**Finding the biaxial strain in the (110) plane that gives TbTe (rock salt) the wanted volume per atom**

To find the biaxial strain in the (110) plane that brings the volume per atom of TbTe (rock salt) to 29.76 Å³, within a tolerance of 0.06 Å³, a sequence of MACE-MPA-0 calculations was run with MACE 0.3.16. Because runs can be performed only at -2, -1, 0, +1 and +2 %, the discussion that follows is confined to these settings.

A calculation at 0 % provides the starting value of 29.47 Å³. The result so far was too low, and since stretching a crystal usually gives it more volume, the next run used +1 %, which gave 29.76 Å³. This value is within the tolerance of the target, so no further runs were needed, and the search was complete after two runs.